Target: a mean nearest-neighbour distance of 3.140 Å, within 0.002 Å, for PbSb2Te4 (R-3m). Setting varied: biaxial strain in the (0001) plane. Method: r2SCAN+rVV10 in VASP. Calculations are available only at 0, +1.5, +3 and +4.5 %.

The first run, at 0 %, gives 3.090 Å. The current value is too low, and stretching a crystal usually moves its atoms apart. This points to +3 % as the next setting. It gives 3.122 Å.

A straight line through the last two runs reaches the target at about +4.7 %. The nearest available setting, +4.5 %, gives 3.139 Å. That result meets the target of 3.140 Å within the tolerance. The search stops after three runs.